### The minimum direct gap of sheets that contain iodine and the search for a target value

Which of 12 sheets that contain iodine has a minimum direct gap of 2.377 eV, within 0.070 eV? We calculated the minimum direct gap with PBE+D3(BJ) in GPAW 26.7.0, one candidate at a time.

The candidates and their mean nearest-neighbour distance, taken from earlier calculations, are given below.

| candidate | form | mean nearest-neighbour distance (Å) |
|---|---|---|
| TiPI | single layer | 2.5691 |
| AlCuI4 | 3 layers | 2.7523 |
| CuI | 5 layers | 2.6602 |
| Sb2IBrO2 | 2 layers | 2.5827 |
| TiPbI3Cl3 | single layer | 2.5988 |
| BiIO | single layer | 2.6927 |
| CdI2 | parallel, I over Cd | 2.9993 |
| Bi2I3Br3 | 2 layers | 2.9603 |
| PbI2 | turned 180°, I over a deeper I | 3.2405 |
| BiSbI6 | single layer | 3.0455 |
| CaMg2I6 | 2 layers | 2.9443 |
| Cd2AsI | single layer | 2.6796 |

The choice of candidates followed a trend from earlier results for sheets that contain iodine. In these, the mean nearest-neighbour distance and the minimum direct gap mostly rise together.

1. We began with Cd2AsI, which gives 0.293 eV.
2. To raise the result, we chose PbI2, whose mean nearest-neighbour distance is larger (3.2405 Å). This gives 2.469 eV.
3. The value is too high. The next candidate, BiSbI6, has a smaller mean nearest-neighbour distance of 3.0455 Å and gives 2.467 eV.
4. To lower the result, we chose CdI2, whose mean nearest-neighbour distance is smaller (2.9993 Å). This gives 2.420 eV.

The result is within the tolerance, so the search ends with this crystal after four runs.